The question is at what pressure the volume per atom of Si4Ge4PbC (R3m) reaches 19.6 Å³, to within 0.1 Å³. It is answered by calculations with PBE+rVV10L in VASP 6.6.1. Only 0, 2, 4 and 6 GPa are on offer as run settings.

Starting at 0 GPa, the result is 21.1 Å³. Because pressure lowers the volume per atom, and the current value is too high, 4 GPa is the setting to try next. It gives 19.7 Å³. That is near enough to 19.6 Å³. Search finished after two runs.